At which biaxial strain in the (001) plane does the refractive index at 589 nm of TiSn3Se7S (Pm) come to 3.167, within 0.007? This is answered with r2SCAN+D3(BJ) in VASP. Values can be obtained at -2.4, -1.6, -0.8 and 0 %, but not in between.

Starting at 0 %, the value is 3.225. Too high a result at the end of the range leaves only one direction open. The first run gave such a result. The next run therefore uses −0.8 %. It yields 3.163. This lies close enough to the target of 3.167. The search stops after two runs. Between the runs, an interpolation gives −0.748 % as the setting for exactly 3.167.